The question was at which biaxial strain in the (001) plane the mean nearest-neighbour distance of GeSn (Cm) would reach 2.7840 Å, within 0.0008 Å. Calculations with PET-OMat-S in UPET 0.3.1 were used to answer it. No settings other than -1, -0.5, 0, +0.5 and +1 % could be used for the runs.

The search began at 0 %, where the value came out at 2.7790 Å.

Because stretching a crystal usually moves its atoms apart, and the value up to this point was too low, +0.5 % was taken as the next setting. It yielded 2.7840 Å.

It fell within the tolerance, so the search stopped at this point.